Screening crystals of space group P2 by formation energy

Which of 12 crystals of space group P2 has a formation energy of −2.9300 eV/atom, within 0.0500 eV/atom? Candidates are calculated one at a time with SevenNet-l3i5+D3(BJ) using SevenNet.

The mean atomic masses of all candidates are known in advance. They are shown below.

```
candidate	mean atomic mass (u)
HfTiI8	124.16
ZrSiO4	30.55
ScNbCl8	42.15
HfTiCl8	51.00
ScTaCl8	50.95
LaScTa2O8	56.15
ZrHfCl8	55.33
ZrHfCl4F4	48.75
ZrSn3O8	47.95
ZrHfBr4Cl4	73.11
YTaBr4Cl4	73.13
TiSiO4	23.32
```

Candidates are chosen with one trend in mind. In earlier results for crystals of space group P2, those with a higher mean atomic mass mostly show a higher formation energy.

Candidate one is ScTaCl8. Its calculated formation energy is −1.7168 eV/atom. This is too high. So a crystal with a lower mean atomic mass is next: ZrSiO4, with 30.55 u. It gives −2.9361 eV/atom. The search is complete after two runs. This crystal meets the target.